## Search over pressure for a given lattice parameter a in Al3NiCu (P3m1)

Calculations with PBEsol in SIESTA 5.4.2 serve to determine the pressure at which Al3NiCu (P3m1) reaches a lattice parameter a of 4.065 Å, within 0.005 Å. The accessible settings are limited to 0, 2.5, 5 and 10 GPa, and no intermediate values can be run.

The search starts at 0 GPa, which gives 4.075 Å. It is known that pressure usually shortens the lattice parameters. With the current value too high, the search moves to 5 GPa, and the run returns 4.025 Å. The results at 0 GPa and 5 GPa lie on either side of the target. A run at 2.5 GPa, between them, gives 4.049 Å. Results for the neighbouring settings 0 GPa and 2.5 GPa lie on either side of the target of 4.065 Å, and both miss the tolerance. Closest is 0 GPa, which gives 4.075 Å. A linear estimate between the two puts the target at about 1.0 GPa.